### Reaching a target mean nearest-neighbour distance in AgAu2N (P4/mmm) by varying the biaxial strain in the (001) plane

We want the biaxial strain in the (001) plane at which AgAu2N (P4/mmm) has a mean nearest-neighbour distance of 2.1190 Å. A deviation of up to 0.0009 Å is acceptable. The calculations use PBEsol in GPAW. Only the settings -1, -0.5, 0 and +0.5 % are open to us.

The first run, at 0 %, gives 2.1252 Å. At this point the value is too high. A known fact helps here: stretching a crystal usually moves its atoms apart. It points the search toward −1 %. The value for −1 % is 2.1130 Å.

Fitting a straight line to the last two runs gives about −0.51 %. So the next run is at −0.5 %. It gives 2.1191 Å. That result is close enough to the target of 2.1190 Å. The search stops here.